Finding the strain along [100] under uniaxial stress that gives CdHgS2 (Cm) a target transverse strain

The question is at which strain along [100] under uniaxial stress the transverse strain of CdHgS2 (Cm) reaches -0.261 %, within 0.040 %. This is answered by calculations with PBEsol in VASP. It should be kept in mind that calculations are possible at -1, -0.5, +0.5 and +1 % and at no other settings.

Starting at +1 %, the result is -0.371 %. The value so far is too low. Since a crystal that is stretched in one direction usually shrinks across it, the next run uses +0.5 %, which gives -0.186 %. The search ends without a match. The settings +0.5 % and +1 % are neighbours and bracket the target of -0.261 %, yet both results lie outside the tolerance. +0.5 % comes closest, giving -0.186 %, and linear interpolation places the target at about +0.70 %.